Which of 9 crystals that contain ruthenium has a formation energy of 0.2206 eV/atom, within 0.0300 eV/atom? We calculated the formation energy with PBE in VASP, one candidate at a time.

Below, each candidate is listed together with its known mean atomic mass.

```
candidate           mean atomic mass (u)
RuGe (zinc blende)                  86.8
Fe5Ru7B3 (P2/m)                     67.9
Ni2Ru3Si10 (Immm)                   46.8
RuPbS4 (Cmmm)                       72.8
Al2CoPtRu2 (P4mm)                   85.0
Co4RuSi10 (R-3m)                    41.2
Pd3Ru (Cu3Au type)                 105.1
AlCu2Ru (F-43m)                     63.8
Ca3Ru2O7 (I4/mmm)                   36.2
```

For crystals that contain ruthenium, earlier results indicate that the formation energy is mostly higher where the mean atomic mass is higher. The search made use of this relation.

We began with Ni2Ru3Si10, for which the formation energy is -0.3318 eV/atom.

As the result falls short of the target, we turned to a crystal with a higher mean atomic mass, namely AlCu2Ru (63.8 u), which yields -0.1530 eV/atom.

Fitting a straight line to the last two points, the target corresponds to a mean atomic mass near 99.3 u. Pd3Ru, at 105.1 u, is the nearest candidate left and yields 0.2075 eV/atom.

With the tolerance met, this crystal is identified as the one sought.